# Lattice parameter a of LaLuS3 (Pnma) versus share of La replaced by Sc: search for a target value

The aim is to find the share of La replaced by Sc at which the lattice parameter a of LaLuS3 (Pnma) reaches 6.8406 Å, within 0.0300 Å. Calculations with r2SCAN in VASP are used. Results can be obtained for 0, 25, 50, 75 and 100 %, but not for intermediate or other settings.

The first run, at 75 %, gives 6.9941 Å.

Since the value is too high and one point gives no direction, 100 % is tried next, giving 6.8355 Å.

With the target of 6.8406 Å met within tolerance, no further run is needed. The search took two runs.

Exactly 6.8406 Å corresponds, by interpolation, to about 99.2 %.